Target: a density of 10.802 g/cm³ for Tl (hcp), within 0.004 g/cm³, reached by adjusting the strain along [0001] under uniaxial stress. Each run is an optB88-vdW calculation in SIESTA. The available settings are limited to -1, -0.5, 0, +0.5 and +1 %.

The search begins at 0 %, which gives 10.783 g/cm³. So far the result is too low. It is known that stretching a crystal usually lowers its density. The next setting was therefore −0.5 %, which gave 10.804 g/cm³. The target of 10.802 g/cm³ is met within the tolerance. The search is complete after two runs.